## Finding the number of layers that gives GaS (P6_3/mmc) a chosen minimum direct gap

At what number of layers does the minimum direct gap of GaS (P6_3/mmc) come to 2.787 eV, give or take 0.050 eV? This search answers the question with HSE06@PBE calculations run in GPAW 26.7.0. The structures were not relaxed with the method used for these calculations. They come from an earlier relaxation with PBE+D3(BJ). Runs are available at 1, 2, 3 and 4 layers and at no other settings.

The search opens with a run at 1 layer, which gives 3.600 eV.
With the first run at a limit of the range and its value too high, the remaining choices all lie on one side. The run at 2 layers yields 3.043 eV.
Since the last step helped but did not go far enough, we move on in the same direction to 4 layers. The result is 2.663 eV.
The target is bracketed by the runs at 2 layers and 4 layers. A run at 3 layers, in between, gives 2.809 eV.
This is within the tolerance, so the search is complete.